The question addressed is which share of Al replaced by Ga brings the volume per atom of Al3InO6 (R3) to 10.2 Å³, within 0.1 Å³. Answers are obtained from PBE calculations carried out in VASP. Calculations are available only at the following settings: 0, 33.3, 66.7 and 100 %.

Starting at 100 %, one obtains 10.8 Å³. The initial calculation was made at an extreme setting and produced a value above the target. This leaves only settings on one side, and the search proceeds to 33.3 %, for which the result is 10.0 Å³.

Since the target falls between the values obtained at 33.3 % and 100 %, an intermediate setting, 66.7 %, is chosen next. This yields 10.5 Å³. Although 10.2 Å³ lies between the results for 33.3 % and 66.7 %, which are adjacent among the available settings, neither result falls within the tolerance. Of the two, 33.3 % comes closest, with 10.0 Å³. Interpolating linearly gives an estimate of about 47 %.